## Determination of the pressure at which CsPt2Se3 (R-3m) attains a target minimum direct gap

We searched for the pressure that brought the minimum direct gap of CsPt2Se3 (R-3m) to 0.991 eV, within 0.020 eV, using rSCAN calculations performed with VASP. All crystal structures had been relaxed with PBE before these calculations. The grid of settings comprised 0, 2, 4 and 6 GPa only.

The search began at 6 GPa, where the value was 0.960 eV. A value that was too low came from the first run, which used an extreme setting. The remaining settings all lay on one side, so 2 GPa was taken next, with a result of 1.111 eV.

The target lay between the results at 2 GPa and 6 GPa, so the next run was made at 4 GPa, between them. It gave 1.038 eV. No available setting reproduced the target of 0.991 eV within the tolerance. It lay between the results for the neighbouring settings 4 GPa and 6 GPa. The better of these was 6 GPa, with 0.960 eV, and a straight line through both results crossed the target at approximately 5.2 GPa.